Finding the biaxial strain in the (10-10) plane that gives ZnGeN2 (R-3m) a target density

The question is at which biaxial strain in the (10-10) plane the density of ZnGeN2 (R-3m) reaches 7.15 g/cm³, within 0.01 g/cm³. I answered it with PBEsol calculations in VASP 6.6.1. My runs are limited to 0, +0.5, +1 and +1.5 %, with nothing in between.

At 0 % the first calculation gives 7.25 g/cm³. The current value is too high. I went to +0.5 % because stretching a crystal usually lowers its density, and that run returned 7.20 g/cm³. A linear estimate from the last two runs gives roughly +1.00 %, so the next run was at +1 %, the closest I can do, with 7.15 g/cm³. That falls inside the tolerance, and the search took three runs in total.